This entry records a search for the biaxial strain in the (001) plane at which SiGe (P2_1/m) attains a volume per atom of 22.3 Å³ to within 0.1 Å³, using PBEsol in VASP 6.6.1. Calculations for this entry are available only at -2.4, -1.2, 0, +1.2 and +2.4 %.

Starting at 0 %, the calculation gives 21.5 Å³. So far the result is too low. It is known that stretching a crystal usually gives it more volume, so +2.4 % is the natural next step, and it gives 22.3 Å³. With this the result falls inside the tolerance, so no further runs are needed.